## How the mean nearest-neighbour distance of TiAl (P2/m) depends on shear strain between [001] and [010]

I ran PET-MAD-S 1.6 in UPET to find the shear strain between [001] and [010] at which TiAl (P2/m) reaches a mean nearest-neighbour distance of 2.7219 Å. The tolerance was 0.0020 Å. At the moment the only settings I can compute are 0, +1.5, +3 and +4.5 %.

I started at 0 %. That gives 2.7306 Å. Since the first run already used a setting at the end of the range, there was nowhere to go but back. Its value had been too high. I moved to +1.5 %. That run gives 2.7214 Å. This one is within the tolerance. The search is finished. By interpolation between the runs, 2.7219 Å falls at about +1.42 %.